Among 15 crystals that contain iridium, the target is a density of 5.95 g/cm³ to within 0.30 g/cm³. Calculations use PET-OMat-S in UPET and treat one candidate at a time.

Known values of mean atomic mass for all candidates:

| candidate | mean atomic mass (u) |
|---|---|
| Ir3Mo3SiGe2 (P-6) | 115.3 |
| ZrV2IrSi4 (Pm) | 62.2 |
| TlIr2Sn2 (P-3m1) | 165.2 |
| Ni4Ir4Si5Ge3 (Pm) | 85.1 |
| YIr2 (cubic Laves) | 157.8 |
| ZrHf4Ti2IrSi8 (Pm) | 82.4 |
| CeGa2Ir2 (I4/mmm) | 132.8 |
| VCo2Ir2Ge (P-6m2) | 104.3 |
| Cu3Ir (I4/mmm) | 95.7 |
| IrRu (P4/mmm) | 146.6 |
| LaMnFeIr2As12 (P-1) | 90.2 |
| Ir3O4 (Fd-3m) | 91.5 |
| CoNi2IrSi8 (C2/m) | 49.4 |
| Al4NiIr2Ru (Pmmm) | 81.5 |
| NiCuIr (Fmm2) | 104.8 |

Earlier results for crystals that contain iridium show that those with a higher mean atomic mass mostly have a higher density. This guides the choice of candidates.

We start with ZrHf4Ti2IrSi8: 8.42 g/cm³. That is too high, so a crystal with a lower mean atomic mass comes next: CoNi2IrSi8, with a mean atomic mass of 49.4 u. It gives 5.97 g/cm³. This crystal fits the requirement within the tolerance, which completes the search after two runs.